At which pressure does the mean nearest-neighbour distance of Si2CO6 (C2) reach 1.4722 Å, within 0.0004 Å? We answer this with LDA calculations in VASP. Only the settings 0, 2, 4, 6 and 8 GPa are available for runs.

A first run at 0 GPa returns 1.4789 Å.

So far the result is too high. We know that pressure usually brings the atoms closer together. This points to 2 GPa as the next setting, which gives 1.4765 Å.

A straight line through the last two runs reaches the target at about 5.6 GPa. The nearest available setting is 6 GPa, which gives 1.4723 Å.

The value is close enough to the target, so the search ends after three runs.

For reference, the runs described so far appear below in the order they were made.

```
pressure (GPa)  mean nearest-neighbour distance (Å)
0                                            1.4789
2                                            1.4765
6                                            1.4723
```